**Reaching a target volume per atom in Rb2KAsF6 (Fm-3m) by varying the share of F replaced by Cl**

Goal: a volume per atom of 28.496 Å³ for Rb2KAsF6 (Fm-3m), within 0.600 Å³, by choosing the share of F replaced by Cl. Method: PBEsol, run in GPAW. Runs are available only at 0, 50, 83.3 and 100 %.

The first run, at 100 %, gives 31.056 Å³. The search starts at the edge of the range of settings. That first value is already too high. So every remaining candidate lies on one side. Next comes 83.3 %. The result is 28.827 Å³. That result is close enough to the target of 28.496 Å³. The search stops here.